We calculate the effective electron mass of 13 crystals of space group R-3m one by one with r2SCAN in the unnamed plane-wave code until one reaches 0.083 mₑ within 0.020 mₑ. Earlier calculations give the band gap of each candidate, as the following table lists.

\begin{tabular}{lr}
\hline
candidate & band gap (eV) \\
\hline
CuScO2 & 2.465 \\
Mg3ZnC4N8 & 2.982 \\
Sc3AlN4 & 0.622 \\
Cs2Sn2O3 & 1.297 \\
HgPb3Se4 & 0.519 \\
Pb8Te4SeS3 & 0.870 \\
Mg3ZnSn2O8 & 1.923 \\
Mg6ZnO7 & 4.316 \\
Cs2Pb2O3 & 1.636 \\
NaLuS2 & 2.677 \\
CsCd4P3 & 0.324 \\
Cs2Ge2O3 & 1.450 \\
Mg3ZnGe2O8 & 3.179 \\
\hline
\end{tabular}

The choice follows a trend from earlier results for crystals of space group R-3m: where the band gap is larger, the effective electron mass is mostly larger as well.

We calculate Cs2Pb2O3 first and obtain 0.342 mₑ. To bring the result down, we take a crystal with a smaller band gap, namely CsCd4P3 at 0.324 eV. Its result is 0.080 mₑ. The value lies within the tolerance, so this is the crystal in question and no further candidates need checking.